Among 13 crystals that contain titanium, I wanted to find one with a transverse speed of sound of 3.45 km/s, allowing 0.10 km/s. Rather than calculating all of them, I computed the transverse speed of sound with PET-OMat-S in UPET for one candidate after another. For each candidate the mean atomic mass is already known. It is listed in the following table.

| candidate | structure | mean atomic mass (u) |
|---|---|---|
| Ti2NbSiC2 | P-6m2 | 40.12 |
| Ti2CoNiGe2 | Pmn2_1 | 59.77 |
| TiCo2Sn | Heusler | 71.11 |
| TiAl6Mo | C2/m | 38.21 |
| TiTaCo9W | P3m1 | 78.59 |
| Zr2Ti2VN5 | Immm | 39.92 |
| LaTiBi2O6 | R3 | 70.07 |
| ZrTiNbN3 | P3m1 | 45.67 |
| TiZnIn2N4 | P-6m2 | 49.86 |
| BaHfTi2O6 | P4/mmm | 50.75 |
| TiTaSi2 | Pmmm | 71.25 |
| TiCuRu2 | P4/mmm | 78.39 |
| TiCoNiSi6 | I4mm | 37.11 |

To choose among the candidates, I rely on a trend seen in earlier results for crystals that contain titanium: where the mean atomic mass is higher, the transverse speed of sound is mostly lower. I began with TiZnIn2N4, for which the transverse speed of sound comes out as 2.85 km/s. Too low. The next choice is therefore Zr2Ti2VN5, with a lower mean atomic mass of 39.92 u. Its result is 4.56 km/s. A straight line through the last two results puts the target at a mean atomic mass of about 46.37 u. Of the remaining candidates, ZrTiNbN3 comes nearest, at 45.67 u, and it gives 4.22 km/s. The search therefore ends without a match. Taken together with the rule I followed in choosing candidates, the results so far place the wanted crystal at a mean atomic mass between 45.67 u and 49.86 u, yet none of the candidates I have not tried falls in that interval. The nearest result came from TiZnIn2N4, at 2.85 km/s.